The task is to find the biaxial strain in the (0001) plane at which the in-plane stress of TaNbC (P3m1) reaches −4.6 GPa, within 0.8 GPa. Calculations with PBEsol in GPAW answer this. Calculations are available only at -1.5, -0.75, +0.75 and +1.5 %.

The search starts at +1.5 %. The result is 7.7 GPa. A result that is too high calls for a change of setting. The change is chosen because more stretching needs more tensile stress. −0.75 % is taken next. It yields −4.2 GPa. The tolerance is met. The search took two runs in total.